# Which share of Te replaced by S brings CdCu2SnTe4 (I-42m) to the set lattice parameter c

This search looks for the share of Te replaced by S that brings the lattice parameter c of CdCu2SnTe4 (I-42m) to 11.193 Å, within 0.070 Å, using PBEsol in the unnamed code. We can run at 0, 12.5, 50, 75 and 100 %, nothing in between.

At 50 % the result is 11.583 Å.

Too high. With one point the direction is unknown, so the next run is at 75 %, giving 11.203 Å. The search ends with this run, as the result lies within the tolerance.